**Matching a wanted estimated Vickers hardness within crystals that contain aluminium**

We are looking among 11 crystals that contain aluminium for one with an estimated Vickers hardness of 3.8 GPa, give or take 0.1 GPa. Each candidate is calculated separately with MACE-MPA-0 in MACE 0.3.16.

Here is the bulk modulus of each candidate, as found in earlier calculations.

```
candidate    structure  bulk modulus (GPa)
Al2Ga3InP6          C2                83.5
Al2Ga4PN5         P3m1               128.8
Al2In4PN5         P3m1               112.6
Al2Ga3InP6        P3m1                81.8
Al2B2SbP3         Fmm2                87.1
Al4In3As3P4        R3m                75.5
AlIn3Sb3N         P3m1                46.6
GaAl3As4          P3m1                80.3
Al2GaInSb4        Pmm2                48.4
Al3AsP2           P3m1                92.6
Al3InSb3As         R3m                51.2
```

The choice follows a trend seen for crystals that contain aluminium. Earlier results show that a higher bulk modulus mostly comes with a higher estimated Vickers hardness.

Starting with Al2GaInSb4, we get 3.5 GPa. The result falls short, so we pick Al4In3As3P4, whose bulk modulus is higher at 75.5 GPa. We get 4.8 GPa. The linear estimate from the last two results is a bulk modulus of about 54.7 GPa. Of those left, Al3InSb3As is nearest at 51.2 GPa: 3.6 GPa. Look at the interval first. The rule and the results put the wanted bulk modulus between 51.2 GPa and 75.5 GPa. Then look at what is still untried: none of it lands in that interval. That leaves Al3InSb3As as the closest result, at 3.6 GPa, after three runs.